# A crystal with a chosen band gap among crystals that contain sulfur

Finding which of the 16 crystals that contain sulfur has a band gap of 0.982 eV, within 0.090 eV, meant calculating the candidates one after the other, which I did with LDA in Quantum ESPRESSO 7.5.

Each candidate's formation energy was already available from earlier calculations, and the table below lists them.

```
candidate       structure  formation energy (eV/atom)
Pb4Se3S              Imm2                      -0.406
Sn5SeS4            I4/mmm                      -0.506
Hg6SeS5              P3m1                      -0.223
NaAu3S2             Fd-3m                      -0.228
Be3CdSe3S             R3m                      -0.737
PdS2            CdI2 type                      -0.401
Ti3Cr3S                Cm                      -0.215
Zn2HgS3              P3m1                      -0.644
Zn5TeS4             I-4m2                      -0.754
Zn3BeHg3S7            R3m                      -0.586
Na3LiS4             P-3m1                      -0.935
Al4Cd2Se3S5            Cm                      -0.970
Zn2GeSe2S2          P-42m                      -0.567
K2S          antifluorite                      -1.188
Nb4CS3               P3m1                      -0.925
LiFeS2              P-3m1                      -0.936
```

For crystals that contain sulfur, earlier results show the formation energy and band gap mostly move in opposite directions: where the formation energy is higher, the band gap is mostly smaller. That guided the choice.

1. The first candidate was Hg6SeS5, with a band gap of 0.000 eV.
2. Being too low, the result pointed to a crystal with a lower formation energy. That was Zn2GeSe2S2, at -0.567 eV/atom, with a result of 1.492 eV.
3. From a straight line through the last two results I estimated a formation energy of about -0.449 eV/atom, and Pb4Se3S, at -0.406 eV/atom, was the closest one still untried. Its result was 0.957 eV.

That makes this crystal the one being looked for, and the search stops here.